This example asks at which biaxial strain in the (0001) plane the density of AlCuO2 (P6_3/mmc) equals 5.22 g/cm³, to within 0.02 g/cm³. We answer it by calculations in VASP with PBEsol. Calculations are available only at the following settings: -1.2, 0, +1.2 and +2.4 %.

A first run at +1.2 % yields 5.02 g/cm³. The value so far is too low. Since stretching a crystal usually lowers its density, the next setting should lie on the side this indicates, so we try -1.2 %. It gives 5.23 g/cm³. The search therefore ends after two runs, since the result is within the tolerance.